Finding the strain along [111] under uniaxial stress that gives TaZn2 (cubic Laves) a target density

Target: a density of 11.705 g/cm³ for TaZn2 (cubic Laves), to within 0.006 g/cm³, by varying the strain along [111] under uniaxial stress. Calculations were done with PBE in SIESTA. Calculations can only be run at the following settings: -1, -0.5, 0, +0.5 and +1 %.

Starting at 0 %, we obtain 11.668 g/cm³. The current value is too low. As stretching a crystal usually lowers its density, -1 % is the sensible next step, and it gives 11.736 g/cm³.

The last two points, joined by a straight line, meet the target at about -0.54 %. We used -0.5 %, the nearest setting, which gives 11.704 g/cm³. Close enough to 11.705 g/cm³, so the search is complete.